Memo: effective electron mass requirement and candidate selection among crystals of four elements

This memo reports a search among 14 crystals of four elements for one with an effective electron mass of 0.47 mₑ, to within 0.06 mₑ. Candidates are calculated one after another with r2SCAN using VASP.

The table below lists the minimum direct gap of each candidate, taken from earlier calculations.

```
candidate           minimum direct gap (eV)
Al2GaB3P6 (P3m1)                      1.079
NaLi2LaSb2 (P-3m1)                    1.220
Na6SbAsO8 (P23)                       3.305
Cs2YAgI6 (P4/mmm)                     2.063
Al2GaInO6 (Cm)                        3.165
ZnCdSn4O10 (Amm2)                     1.496
Al2In4SbP5 (Cm)                       0.519
Hf4NiPt3Ge4 (R3m)                     1.507
In3AgP2Se2 (P-4m2)                    0.425
Li4HfCO6 (C2)                         4.991
LaAl2BiO6 (Fm-3m)                     2.699
SrTiAl2O6 (R32)                       2.207
ZrTiGe2O8 (P2)                        3.235
HfTiGe2O8 (C2/m)                      1.971
```

Earlier results for crystals of four elements show that those with a larger minimum direct gap mostly have a larger effective electron mass. This guides the choice of candidates.

Run 1: In3AgP2Se2, with 0.06 mₑ. With the result too low, the search moves to NaLi2LaSb2, whose minimum direct gap is 1.220 eV, a larger value. It yields 0.41 mₑ. The crystal meets the requirement, so no further candidates are checked. Total: two runs.